The question here is which of 9 crystals that contain yttrium has a mean nearest-neighbour distance of 2.03 Å, within 0.05 Å, where the mean nearest-neighbour distance is calculated with SevenNet-l3i5 in SevenNet 0.13.0 one candidate at a time.

For guidance, the table below gives the known mean atomic mass of each candidate.

\begin{tabular}{lrr}
\hline
candidate & structure & mean atomic mass (u) \\
\hline
LaYSi2O7 & C2 & 36 \\
YAsO4 & I4\_1/amd & 38 \\
CaY6Ag & P-6m2 & 85 \\
YAl3F12 & Im-3m & 25 \\
Li4YTaO6 & C2 & 33 \\
NaLiY2Te4 & Cm & 90 \\
YInN2 & I4\_1/amd & 58 \\
YVSi2 & Pmc2\_1 & 49 \\
Y2SeO2 & P-3m1 & 58 \\
\hline
\end{tabular}

Earlier results for crystals that contain yttrium show that those with a higher mean atomic mass mostly have a larger mean nearest-neighbour distance, and this guides which candidate to try next.

1. For CaY6Ag, the first candidate, the calculation yields 3.52 Å.
2. That is too high, so a crystal with a lower mean atomic mass is next: YAl3F12, whose mean atomic mass is 25 u. It gives 1.83 Å.
3. Fitting a straight line through the two most recent results gives a mean atomic mass of about 32 u, and the nearest remaining candidate, Li4YTaO6 at 33 u, yields 2.06 Å.

This crystal therefore fulfils the search, which ends after three runs.